Locating a crystal with a chosen effective electron mass among crystals that contain lead

We look for a crystal among 13 crystals that contain lead whose effective electron mass is 0.488 mₑ, to within 0.030 mₑ. Each candidate is calculated separately with LDA, using GPAW. We took the crystal structures from an earlier relaxation with r2SCAN. The table below lists the minimum direct gap of each candidate, known from earlier calculations.

<table>
<tr><th>candidate</th><th>minimum direct gap (eV)</th></tr>
<tr><td>ZnPbSeS (P3m1)</td><td>1.1</td></tr>
<tr><td>ZnPb3Se2S2 (Cm)</td><td>1.3</td></tr>
<tr><td>ZrAl2PbO6 (I-42m)</td><td>2.8</td></tr>
<tr><td>Sr2HfPbO6 (P4/mmm)</td><td>1.3</td></tr>
<tr><td>PbClF (P4/nmm)</td><td>3.2</td></tr>
<tr><td>MgPbTeSe (R3m)</td><td>0.8</td></tr>
<tr><td>MgPb2TeO6 (Fm-3m)</td><td>2.5</td></tr>
<tr><td>ZrTiPb2O6 (P4/mmm)</td><td>2.2</td></tr>
<tr><td>SrTi2PbO6 (P4/mmm)</td><td>2.0</td></tr>
<tr><td>CsPbF3 (R3c)</td><td>3.4</td></tr>
<tr><td>PbHCl (P4/nmm)</td><td>2.1</td></tr>
<tr><td>Pb4Se3S (P-6m2)</td><td>1.0</td></tr>
<tr><td>ZnPb3Se2S2 (P3m1)</td><td>1.5</td></tr>
</table>

Among crystals that contain lead, a larger minimum direct gap mostly goes with a larger effective electron mass, as earlier results show. We use this to choose which candidate to calculate. The first candidate is Pb4Se3S. Its effective electron mass comes out as 0.237 mₑ. We are below the target and go to a larger minimum direct gap: the calculation for SrTi2PbO6, with a minimum direct gap of 2.0 eV, yields 0.610 mₑ. The last two results, on a straight line, point to a minimum direct gap of roughly 1.7 eV. Among those left, ZnPb3Se2S2 (P3m1) is closest (1.5 eV). Result: 0.481 mₑ. The search is complete: this is the crystal we were after, found after three runs.